## A target electron affinity among films with (11-20) faces that contain phosphorus

The task is to find, among 11 films with (11-20) faces that contain phosphorus, a crystal with an electron affinity of 3.59 eV, to within 0.05 eV. Each candidate is calculated separately with PBEsol in CP2K. Before the calculations, each structure was relaxed using r2SCAN. The table below lists the band gap of each candidate from earlier calculations.

| candidate | crystal structure | film | band gap (eV) |
|---|---|---|---|
| Al2PN(11-20) | R3m | 3.5 Å | 2.67 |
| Ga3In2As4P(11-20) | R3m | 6.1 Å | 0.36 |
| Ga2In3As3P2(11-20) | R3m | 4.1 Å | 1.65 |
| Al2In3As3P2(11-20) | R3m | 6.2 Å | 0.57 |
| In3P2N(11-20) | P3m1 | 5.9 Å | 0.52 |
| Al3Ga2Sb4P(11-20) | R3m | 8.5 Å | 0.73 |
| CaZn2P2(11-20) | P-3m1 | 4.0 Å | 1.69 |
| AlGaIn3P5(11-20) | R3m | 6.1 Å | 0.64 |
| Al2GaAs2P(11-20) | P3m1 | 7.9 Å | 1.12 |
| Al5As3P2(11-20) | R3m | 4.0 Å | 2.09 |
| SrCaCu2P2(11-20) | P-3m1 | 6.0 Å | 0.42 |

Earlier results for films with (11-20) faces that contain phosphorus show that those with a larger band gap mostly have a smaller electron affinity. This guides the choice of the next candidate.

1. Starting with CaZn2P2(11-20), we get 2.98 eV.
2. This is too low, so the next candidate has a smaller band gap: Al2GaAs2P(11-20), with 1.12 eV. It gives 4.13 eV.
3. The last two results, joined by a straight line, point to a band gap near 1.39 eV. Running Ga2In3As3P2(11-20), whose band gap of 1.65 eV is the nearest among those left, gives 3.59 eV.

The result matches the target of 3.59 eV, so this is the crystal sought. The search ends after three runs.